The aim here is a minimum direct gap of 4.78 eV for LaCuO2 (R-3m), accurate to 0.01 eV, and the setting to vary is the strain along [11-20] under uniaxial stress. All runs use SCAN0 in VASP 6.6.1. It is worth stating the constraint explicitly: the only settings available for runs are 0, +1, +2 and +3 %.

At 0 %, the starting point, the result is 4.86 eV. With the first run at one end of the range and its value too high, there is only one direction left to search. +1 % comes next and yields 4.84 eV. That moved toward the target without reaching it. The next run is further on, at +2 %, and gives 4.81 eV. A straight line through the last two runs reaches the target at about +3.0 %. The nearest available setting is +3 %, and it gives 4.78 eV. That meets the tolerance, and we can stop after four runs.

For reference, all of these runs are collected here in the order they were carried out.

```
strain (%)	minimum direct gap (eV)
0	4.86
1	4.84
2	4.81
3	4.78
```